A target volume per atom among crystals of space group Pnnm

Target: a volume per atom of 13.41 Å³, within 0.50 Å³. Candidates: 12 crystals of space group Pnnm. Each is calculated in turn with PBE, using VASP.

Each candidate's mean atomic mass, known in advance, is given below.

| candidate | mean atomic mass (u) |
|---|---|
| Cr2TlB2 | 66 |
| NiB2C2 | 21 |
| TiVAs4 | 66 |
| RuB4 | 29 |
| ScFe2Co2Ge2 | 60 |
| ErFe4Si2 | 64 |
| TmV4SiGe | 68 |
| Ta6Mn4Au5 | 153 |
| Co2PbBi3 | 159 |
| ErFe4Ge2 | 77 |
| NiSb2 | 101 |
| Cr2Be2Co | 36 |

Since earlier results for crystals of space group Pnnm mostly pair a higher mean atomic mass with a larger volume per atom, the search is guided by the mean atomic mass.

Ta6Mn4Au5 is calculated first and gives 16.74 Å³. Since the value is too high, the next candidate has a lower mean atomic mass: NiSb2, with 101 u. Result: 21.59 Å³. NiSb2 moved the result away from the target, against the rule of thumb. So mean atomic mass is not all that counts. The search continues. Since the value is too high, the next candidate has a lower mean atomic mass: RuB4, with 29 u. Result: 8.25 Å³. A straight line through the last two results puts the target at a mean atomic mass of about 57 u. Of those left, ScFe2Co2Ge2 (60 u) is nearest and gives 13.72 Å³. This matches the target of 13.41 Å³, so this crystal is the one sought. The search ends after four runs.